### Finding the shear strain between [100] and [001] that gives Sc5InN6 (Cmmm) a chosen band gap

PBE calculations in VASP 6.6.1 are used to find the shear strain between [100] and [001] at which the band gap of Sc5InN6 (Cmmm) equals 0.34 eV to within 0.01 eV. Runs are available at 0, +1.5, +3 and +4.5 % and at no other settings.

The search opens with a run at +4.5 %, which gives 0.23 eV. With the starting setting at the edge of what is available and its result below the target, the search can only proceed in one direction. It moves to +1.5 %, where the calculation returns 0.34 eV. That is within the tolerance, and the search stops here, after two runs in total.